For AlF3 (ReO3 type), the biaxial strain in the (001) plane is varied until the minimum direct gap equals 8.68 eV within 0.01 eV. All runs use LDA in VASP 6.6.1. Only the settings -3, -2, -1 and 0 % can be used for runs.

First, -3 % is tried, giving 8.75 eV.

The result from the first run, made at one end of the settings, is too high. The search is thus confined to one side, and -2 % follows. The value obtained is 8.68 eV. This is close enough to the target. The search was completed in two runs.